### Determination of the share of Ru replaced by Ir at which Ru (hcp) attains a given lattice parameter a

At what share of Ru replaced by Ir does the lattice parameter a of Ru (hcp) come to 2.7017 Å? A result within 0.0010 Å is accepted, and each run is made with PBEsol in VASP. Only a limited set of settings is available for the calculations, namely 0, 25, 50, 75 and 100 %.

At 50 %, the calculation yields 2.7075 Å. The value exceeds the target, but one run does not show which way to go. A further run at 100 % is made, and 2.7193 Å is obtained. A straight line through the last two runs reaches the target at about 25 %. The nearest available setting is 25 %, which gives 2.7010 Å. The result agrees with the target within the tolerance, so the search is stopped after three runs.